## Matching a target maximum zone-centre phonon frequency without LO shift within crystals of three elements

Sought is a crystal among 10 crystals of three elements whose maximum zone-centre phonon frequency without LO shift lies within 20.00 cm⁻¹ of 543.25 cm⁻¹. Calculations use PET-OMat-S in UPET, one candidate after another.

The volume per atom of each candidate is known from earlier calculations:

```json
[
  {"candidate": "ScNbNi2 (Pm)", "volume per atom (Å³)": 15.352},
  {"candidate": "YGa3Ni (Cmmm)", "volume per atom (Å³)": 18.400},
  {"candidate": "Zr2Pb3Se7 (I4/mmm)", "volume per atom (Å³)": 28.967},
  {"candidate": "Ti2AlCu (P4mm)", "volume per atom (Å³)": 15.342},
  {"candidate": "Hf4CN3 (I4/mmm)", "volume per atom (Å³)": 11.892},
  {"candidate": "Al6SbN5 (P3m1)", "volume per atom (Å³)": 13.121},
  {"candidate": "ZnGeN2 (P3m1)", "volume per atom (Å³)": 11.959},
  {"candidate": "BaCu2S3 (Cmcm)", "volume per atom (Å³)": 20.962},
  {"candidate": "MnHgTe2 (P-4m2)", "volume per atom (Å³)": 34.056},
  {"candidate": "Cu2NCl (C2)", "volume per atom (Å³)": 14.838}
]
```

Guide for the choice: in earlier results for crystals of three elements, the maximum zone-centre phonon frequency without LO shift is mostly lower where the volume per atom is larger.

First comes Hf4CN3. Its maximum zone-centre phonon frequency without LO shift is 597.16 cm⁻¹. Since the value is too high, the search moves to a larger volume per atom. The choice is Cu2NCl (14.838 Å³), which gives 532.28 cm⁻¹. Since this result meets the target within the tolerance, this crystal is the answer.